The aim is to find, among 10 crystals that contain copper, one with a longitudinal speed of sound of 5.571 km/s, within 0.070 km/s. Candidates are calculated one after another with PET-OMat-S in UPET. The mean atomic mass is already known for every candidate:

| candidate | structure | mean atomic mass (u) |
|---|---|---|
| Co2NiCu11Pt2 | I4/mmm | 79.11 |
| CoCu4 | I4/m | 62.62 |
| AlCu4Ag3 | Pmm2 | 75.60 |
| Cu2AgPt | Pmm2 | 107.51 |
| Co5CuTe8 | F-43m | 98.50 |
| Al4Cu2AsPSe4 | C222 | 54.73 |
| Ga2Cu2SeS3 | C2 | 55.21 |
| K2CuPbBr6 | Fm-3m | 82.84 |
| Al6Cu2Ru | P-3m1 | 43.34 |
| Cu4AgPt | Cm | 92.86 |

For crystals that contain copper, earlier results show that the longitudinal speed of sound is mostly lower where the mean atomic mass is higher. This helps in choosing which candidate to try.

First comes K2CuPbBr6, with a longitudinal speed of sound of 2.820 km/s.

Since the value is too low, Al6Cu2Ru is chosen next for its lower mean atomic mass, 43.34 u. It gives 5.810 km/s.

Since the value is too high, Al4Cu2AsPSe4 is chosen next for its higher mean atomic mass, 54.73 u. It gives 5.197 km/s.

Given the rule of the search and the results of three runs, the wanted mean atomic mass should be between 43.34 u and 54.73 u. No candidate that has not yet been tried has a value in that span, so the search ends without a match. The best result was 5.810 km/s, for Al6Cu2Ru.